This search looks for the biaxial strain in the (001) plane that brings the volume per atom of Sr2ZnWO6 (P2_1/c) to 12.316 Å³, with a tolerance of 0.020 Å³, using LDA calculations run in VASP 6.6.1. The available settings for this search are -2, -1, 0, +1 and +2 %, so the answer has to be taken from these alone.

A first calculation at 0 % gives a value of 12.078 Å³. With the value too low, the choice of the next setting follows from the fact that stretching a crystal usually gives it more volume. Accordingly, +1 % is tried next, and it yields 12.190 Å³.

Drawing a straight line through the two most recent points gives roughly +2.1 % for the target. The closest setting we can use is +2 %, and it yields 12.311 Å³. This is within the tolerance, and the search ends with three runs in total.